The biaxial strain in the (0001) plane is sought at which SiC (P6_3mc) has a volume per atom of 10.66 Å³, with a tolerance of 0.02 Å³. Calculations with CHGNet 0.3.0 in the chgnet package decide the question. Only the settings -1.5, -0.75, 0, +0.75 and +1.5 % can be computed.

The first run, at 0 %, gives 10.49 Å³.

The setting +1.5 % is chosen next, since the value so far is too low and stretching a crystal usually gives it more volume. The calculation at +1.5 % gives 10.66 Å³.

The deviation from 10.66 Å³ is within the tolerance. The search is complete after two runs.